The question for ZrTiSi2 (P2_1/m) is at which biaxial strain in the (100) plane its mean nearest-neighbour distance reaches 2.5336 Å, within 0.0020 Å. I am answering it with PBEsol calculations in VASP. Runs are possible only at 0, +1, +2 and +3 %, so the answer has to come from these settings.

I started at 0 %, which gives 2.5292 Å.

The value so far was too low. Since stretching a crystal usually moves its atoms apart, I moved to +1 %, on the side this points to, and obtained 2.5398 Å. I end this search without a setting that fits. The results for the neighbouring settings 0 % and +1 % lie on either side of 2.5336 Å, yet both fall outside the tolerance. I report 0 % as the closest, with 2.5292 Å, and note that a straight line between the two results would reach the target at about +0.4 %.